### Crystals of space group R3m: search for a given effective electron mass

We searched 11 crystals of space group R3m for one with an effective electron mass of 0.38 mₑ (within 0.02 mₑ). Candidates were calculated one after another with r2SCAN in VASP 6.6.1. The table below lists the band gap of each candidate, taken from earlier calculations.

| candidate | band gap (eV) |
|---|---|
| Rb4ZnAsP | 1.02 |
| Na4ZnAsP | 1.18 |
| Mg5Se2S3 | 3.41 |
| ZnHg2PbTe4 | 0.49 |
| Al5B2N7 | 3.59 |
| Cs4ZnAsP | 1.08 |
| GaIn4P5 | 0.86 |
| Al4GaAsP4 | 1.73 |
| NaAsCO | 3.23 |
| K4ZnAsP | 1.22 |
| NaAsNF | 1.74 |

Among crystals of space group R3m, a larger band gap had mostly gone with a larger effective electron mass in earlier results, and we chose candidates accordingly.

A first calculation for Mg5Se2S3 gave 0.25 mₑ. Too low. The next candidate, Al5B2N7, had a larger band gap of 3.59 eV and came out at 0.39 mₑ. This crystal met 0.38 mₑ, which ended the search after two runs.